# The band gap of MoTeSe (single layer) as a function of share of Se replaced by S

For MoTeSe (single layer) I wanted the share of Se replaced by S at which the band gap reaches 1.33 eV, within 0.01 eV. I searched for it with r2SCAN calculations in GPAW. The available settings are 0, 33.3, 66.7 and 100 %. No runs are possible between or beyond these values.

I began with a run at 100 % and got 1.04 eV. The first run, made at the limit of the available settings, produced a value that was too low. All remaining candidates therefore lay on one side of it, and of these I took 66.7 %, which gave 1.16 eV. A straight line through the last two runs reaches the target at about 20 %. The nearest setting available is 33.3 %, and it gave 1.28 eV. Closer, but not yet there. Going further, to 0 %, gave 1.33 eV. Since this lies within the tolerance, no further runs were needed. The search took four runs in total.